Let's find the biaxial strain in the (11-20) plane at which the mean nearest-neighbour distance of Al5GaN6 (P31m) hits 1.895 Å, within 0.002 Å. We use VASP with PBE for each run. The list of possible settings is short: -2, -1, 0, +1 and +2 %. Nothing outside that list can be run.

At +2 %, our first calculation comes out at 1.915 Å. The value so far is too high. We know that stretching a crystal usually moves its atoms apart, so the next setting should be on the side this points to. That is +1 %, and it gives 1.911 Å. A straight line through the two most recent points crosses the target at about -3.0 %. Running at the nearest setting, -2 %, gives 1.889 Å. The linear estimate from the last two runs is about -1.2 %. We take -1 %, the nearest setting we have, which gives 1.898 Å. We end up with -2 % and -1 %, two neighbouring settings whose results bracket 1.895 Å without either falling within the tolerance. The closer one is -1 %, at 1.898 Å. A straight line between them crosses the target at about -1.3 %.